### Finding a chosen ionisation energy among films that contain magnesium

Here we look for a crystal among 11 films that contain magnesium with an ionisation energy of 4.8 eV, within 0.1 eV, calculating the ionisation energy with PBEsol in Quantum ESPRESSO candidate by candidate.

The table below lists the band gap of each candidate, taken from earlier calculations.

```
candidate        crystal structure                    film  band gap (eV)
Mg3Zn2O5(100)                 C2/m                   8.7 Å           0.17
MgZnO2(110)                      –  8 Å, Zn at the surface           1.29
MgTiO3(0001)                   R-3                   4.6 Å           3.49
MgS(110)                 rock salt                   5.5 Å           0.76
MgZnSeS(11-20)                P3m1                   4.0 Å           3.12
MgAlInO4(11-20)                R3m                   4.9 Å           1.76
MgTe(11-20)               wurtzite                   9.1 Å           2.68
Mg2ZnO3(001)                  Immm                  13.5 Å           1.49
Mg2Zn2Te3S(010)                 Cm                  10.6 Å           2.03
Mg5SeS4(11-20)                 R3m                   8.1 Å           3.00
MgHg4Te5(100)                I-4m2                   4.6 Å           1.32
```

Earlier results for films that contain magnesium show that those with a larger band gap mostly have a higher ionisation energy, which helps guide the choice. The first candidate is Mg5SeS4(11-20), and its ionisation energy comes out as 6.3 eV. Too high. Moving to a smaller band gap, the next choice is MgS(110) (0.76 eV), which yields 4.7 eV. So this is the crystal in question, and the search stops after two runs.